To find the strain along [100] under uniaxial stress that brings the volume per atom of ScNbO4 (Cmmm) to 12.18 Å³ within 0.01 Å³, runs with SevenNet-l3i5 in SevenNet 0.13.0 are made at several settings. Runs could be performed at -1.6, -0.8, 0, +0.8 and +1.6 % and at no other settings.

A first calculation at 0 % gives 12.31 Å³.

Here the value was too high, and stretching a crystal usually gives it more volume. The next setting chosen on that basis was -1.6 %, giving 12.18 Å³. The result falls within the tolerance, which concluded the search.